With PBE+D3(BJ) in GPAW, 8 point defects in crystals that contain selenium are calculated one at a time until a change in volume per atom within 0.1 % of 0.9 % is found.

The table below lists the distance to the site's neighbours of each candidate, taken from earlier calculations.

| candidate | crystal structure | defect | mean distance to neighbours (Å) |
|---|---|---|---|
| Al4TeSeS2 | P3m1 | As-doped, +1.5% biaxial strain in the (0001) plane, cell of 32 atoms | 2.43 |
| NbMoSeS3 | P3m1 | 16.7% Cl | 2.55 |
| Ga8Te3Se4S | P3m1 | Al-doped, cell of 48 atoms | 2.40 |
| Ga4TeSe3 | P3m1 | Sb-doped, cell of 48 atoms | 2.60 |
| ZrHfSe4 | P-3m1 | I-doped, cell of 36 atoms | 2.98 |
| MoTeSe | Pmma | In-doped, cell of 24 atoms | 2.86 |
| W4Se5S3 | P3m1 | Mo-doped, cell of 36 atoms | 2.52 |
| ZrHf3Se4S4 | P3m1 | P-doped, cell of 36 atoms | 2.53 |

Within point defects in crystals that contain selenium, the distance to the site's neighbours and the change in volume per atom have so far tended to rise together, those with a larger distance to the site's neighbours mostly having a larger change in volume per atom. This informs the selection.

Al-doped Ga8Te3Se4S is calculated first, giving a change in volume per atom of -0.1 %. The result falls short of the target. The next candidate therefore has a larger distance to the site's neighbours: NbMoSeS3 with 16.7% Cl (2.55 Å), which gives 0.9 %. The result matches the target of 0.9 %, so this crystal is the one looked for, found after two runs.